Search among crystals of space group Pnma for a given minimum direct gap

We screen 13 crystals of space group Pnma for a minimum direct gap of 5.6 eV, within 0.1 eV, calculating one candidate after another with PBE in Quantum ESPRESSO. From earlier calculations, the candidates have the following volumes per atom.

```
candidate  volume per atom (Å³)
KBaI3                      51.1
BiF3                       14.9
CaCO3                      12.9
CaH2                       11.9
Na2O                       13.6
WPb2O5                     14.9
Al2SiO5                    10.7
CsI3                       53.4
YScO3                      12.5
AlHO2                       7.6
MgCO3                      10.0
LaScO3                     13.6
CaSeO3                     15.0
```

In crystals of space group Pnma, earlier results link a larger volume per atom mostly to a smaller minimum direct gap. This trend guides which candidate comes next.

We start with Al2SiO5, which gives 5.1 eV. To raise the result, AlHO2 is chosen for its smaller volume per atom of 7.6 Å³. It gives 5.6 eV. This crystal satisfies the target within tolerance and is the one sought.